## Finding the strain along [001] under uniaxial stress that gives KLaTi2O6 (Amm2) a target band gap

At which strain along [001] under uniaxial stress does the band gap of KLaTi2O6 (Amm2) come to 2.431 eV, within 0.010 eV? To answer this, PBEsol+U calculations are run in SIESTA at several settings. The calculations start from structures that were relaxed earlier with PBE. Only the settings -2, -1, 0, +1 and +2 % can be computed.

At 0 %, the first calculation gives 2.330 eV. That is lower than needed. To find out which way to go, a second run is made at +2 %, with the result 2.469 eV. The last two results define a straight line that reaches the target at about +1.5 %. Since the closest setting available is +1 %, the next run uses it and gives 2.401 eV. Since +1 % and +2 % are neighbours among the available settings and their results bracket 2.431 eV without either being within the tolerance, no setting satisfies the search. The best available is +1 %, at 2.401 eV. Linear interpolation gives about +1.4 % for the target.

The table below lists every run described above, in the order in which it was made.

```
strain (%)  band gap (eV)
0                   2.330
2                   2.469
1                   2.401
```